# Finding a target shear modulus among crystals of space group Pm

Question: which of 11 crystals of space group Pm has a shear modulus of 46.29 GPa, within 2.00 GPa? Method: PET-OMat-S in UPET 0.3.1, one candidate per run.

Earlier calculations give the mean nearest-neighbour distance of each candidate. They are listed below.

| candidate | mean nearest-neighbour distance (Å) |
|---|---|
| ZrHfNi2Si4 | 2.464 |
| Al3GaInSb5 | 2.709 |
| ZrSi7Ge3C5 | 2.011 |
| Al5Ga3In2Sb10 | 2.709 |
| HfCo2NiSi4 | 2.353 |
| Ga5As2P2N | 2.251 |
| PdIrSiGe | 2.460 |
| Pd7PtSi4Ge4 | 2.483 |
| MnCoTe2S2 | 2.365 |
| GaIn3Sb4 | 2.790 |
| ScIn3N4 | 2.148 |

Earlier data on crystals of space group Pm link the mean nearest-neighbour distance to the shear modulus. A larger mean nearest-neighbour distance there mostly means a lower shear modulus. This directs the search.

1. The search starts with GaIn3Sb4. The result is 19.44 GPa.
2. Below the target. The search turns to PdIrSiGe, whose mean nearest-neighbour distance is 2.460 Å, a smaller value. Its result is 69.31 GPa.
3. Too high. Al3GaInSb5 is chosen next for its larger mean nearest-neighbour distance of 2.709 Å. The result is 24.87 GPa.
4. This is too low. A crystal with a smaller mean nearest-neighbour distance is next: ZrHfNi2Si4, with 2.464 Å. It gives 59.18 GPa.
5. The last two points, joined by a straight line, reach the target near a mean nearest-neighbour distance of 2.556 Å. Pd7PtSi4Ge4 is the nearest candidate left (2.483 Å). It gives 45.42 GPa.

The crystal meets the target. No further candidates are needed.